# Finding a crystal with a chosen shear modulus among crystals of space group Pmn2_1 that contain boron

The task is to find, among 12 crystals of space group Pmn2_1 that contain boron, a crystal with a shear modulus of 181.6 GPa to within 4.0 GPa. Each candidate is calculated in turn with MACE-MPA-0 in MACE. Earlier calculations provide the formation energy for every candidate, as summarised below.

| candidate | formation energy (eV/atom) |
|---|---|
| MnFeB2 | −0.463 |
| FeCoB2 | −0.373 |
| ScNbB2 | −0.648 |
| CoNiB2 | −0.309 |
| SrMgB8 | −0.047 |
| Fe3CoB4 | −0.382 |
| MnCoB2 | −0.433 |
| CoPtB2 | −0.131 |
| Co2W2BAs | −0.216 |
| Co2W2BP | −0.452 |
| Mn2SiB | −0.277 |
| InBAsP | 0.064 |

Previous results for crystals of space group Pmn2_1 that contain boron suggest that their shear modulus mostly falls as the formation energy rises, being lower where the formation energy is higher. This relation guided which candidates were tried. We begin with FeCoB2, which gives 156.3 GPa. Since the result lies below the target, we turn to a crystal with a lower formation energy, namely MnFeB2 (−0.463 eV/atom), which yields 181.1 GPa. This crystal therefore meets the target of 181.6 GPa, which completes the search after two runs.